**Share of Co replaced by Rh as a means to set the mean nearest-neighbour distance of Al2CoRu (P4/mmm)**

At which share of Co replaced by Rh does the mean nearest-neighbour distance of Al2CoRu (P4/mmm) come to 2.5671 Å, within 0.0030 Å? This is answered with r2SCAN in the unnamed plane-wave code. The calculations cover only the settings 0, 33.3, 66.7 and 100 %.

At 0 %, the first run gives 2.5098 Å. The opening run used the extreme setting at one end. Its result was too low. So the search moves inward to 66.7 %. This gives 2.5435 Å. The value moved toward the target but did not reach it. So the next run is at 100 %, further along. It gives 2.5683 Å. That is within the tolerance, so no further run is needed. Interpolating between the runs gives about 98.4 % for exactly 2.5671 Å.